Which of 8 crystals of space group P3m1 that contain nitrogen has a minimum optical phonon frequency of 83.69 cm⁻¹, within 4.00 cm⁻¹? To find out, we calculate the minimum optical phonon frequency with PBE in CP2K 2026.2 for one candidate after another. The table below lists the mean nearest-neighbour distance of each candidate, taken from earlier calculations.

<table>
<tr><th>candidate</th><th>mean nearest-neighbour distance (Å)</th></tr>
<tr><td>ScGaAsN</td><td>2.1439</td></tr>
<tr><td>HgSnAsN</td><td>2.3105</td></tr>
<tr><td>AlIn2AsN2</td><td>2.1520</td></tr>
<tr><td>HgSiAsN</td><td>2.0410</td></tr>
<tr><td>HgGeAsN</td><td>2.1386</td></tr>
<tr><td>InBPN</td><td>1.8331</td></tr>
<tr><td>YAl2N3</td><td>1.9609</td></tr>
<tr><td>ZnSiN2</td><td>1.7923</td></tr>
</table>

For crystals of space group P3m1 that contain nitrogen, earlier results suggest that a larger mean nearest-neighbour distance usually comes with a lower minimum optical phonon frequency, and the search follows this.

For the first candidate, InBPN, the minimum optical phonon frequency comes out as 130.35 cm⁻¹.

The value is too high, which points to a larger mean nearest-neighbour distance. The next choice, YAl2N3 at 1.9609 Å, yields 83.92 cm⁻¹.

That matches the target of 83.69 cm⁻¹, so this crystal is the one sought.